This page follows a search among 11 crystals that contain phosphorus for a maximum zone-centre phonon frequency without LO shift of 159.2 cm⁻¹, within 10.0 cm⁻¹. Each candidate gets its own PET-OMat-S calculation in UPET 0.3.1.

The following table gives the mean nearest-neighbour distance of the candidates, taken from earlier calculations.

| candidate | structure | mean nearest-neighbour distance (Å) |
|---|---|---|
| SrVP2 | Cmce | 2.456 |
| Zn2SnSbP | P4mm | 2.707 |
| Ba3Hg3As2P | P-6 | 3.157 |
| PtP2 | C2/c | 2.261 |
| Hg2PCl | R3m | 2.576 |
| AlGaSbP | Pm | 2.464 |
| Al5As3P2 | I-4m2 | 2.431 |
| Mg4P2Se | P4/mmm | 2.631 |
| Al2PN | Cm | 2.029 |
| AlGa2AuP4 | Pm | 2.378 |
| Al3Ga3Sb5P | P3m1 | 2.613 |

For crystals that contain phosphorus, earlier results link a larger mean nearest-neighbour distance to a lower maximum zone-centre phonon frequency without LO shift in most cases, and we pick candidates accordingly.

We start with AlGaSbP, which gives 403.8 cm⁻¹. The result is too high. Next comes Ba3Hg3As2P, whose mean nearest-neighbour distance is larger at 3.157 Å, and it yields 157.3 cm⁻¹. That makes this crystal the one we want, and we stop here.